A mean nearest-neighbour distance of 2.6835 Å, within 0.0300 Å, is looked for among 15 crystals of three elements. Candidates are calculated singly with PBEsol in the unnamed plane-wave code.

The mean atomic mass is already known for each candidate and is listed below.

| candidate | structure | mean atomic mass (u) |
|---|---|---|
| TaNb4Ru5 | C2/m | 105.8 |
| GeSn3O8 | P-4m2 | 46.4 |
| Lu3GaO6 | R-3 | 69.1 |
| TaVC | P3m1 | 81.3 |
| Nd2CoO4 | Fmmm | 58.8 |
| Zr4C3N | Pm-3m | 51.9 |
| La2Si2O7 | P2_1/m | 40.5 |
| Zn6SeS5 | P3m1 | 52.6 |
| NiSiGe | P4/nmm | 53.1 |
| ZrTiC2 | I4_1/amd | 40.8 |
| SiPbAs2 | I-42d | 96.3 |
| CuAg2Sn | I-4m2 | 99.5 |
| TiNbAl2 | I4/mmm | 48.7 |
| Hf3TiSe8 | P1 | 101.3 |
| In2CoCu | P4/mmm | 88.0 |

Among crystals of three elements, a higher mean atomic mass has mostly been found together with a larger mean nearest-neighbour distance in earlier results. The choice of the next candidate was guided by this.

1. CuAg2Sn is calculated first, and its mean nearest-neighbour distance comes out as 2.8544 Å.
2. The value lies above the target, and a candidate with a lower mean atomic mass is taken: In2CoCu (88.0 u), which gives 2.6987 Å.

With this, the sought crystal is found, and no further candidates were calculated.